This search varies the biaxial strain in the (0001) plane for ZrNb3C4 (R-3m) until its volume per atom comes within 0.01 Å³ of 12.00 Å³. Each run uses CHGNet 0.3.0 in the chgnet package. Runs are possible only at -1, 0, +1 and +2 %.

Starting at -1 %, the calculation returns 11.72 Å³. With the value too low, the search turns to 0 %, because stretching a crystal usually gives it more volume. The run gives 11.82 Å³.

A straight line through the last two runs reaches the target near +1.8 %. The nearest available setting is +2 %, which gives 12.00 Å³. That is within the tolerance. The search ends after three runs.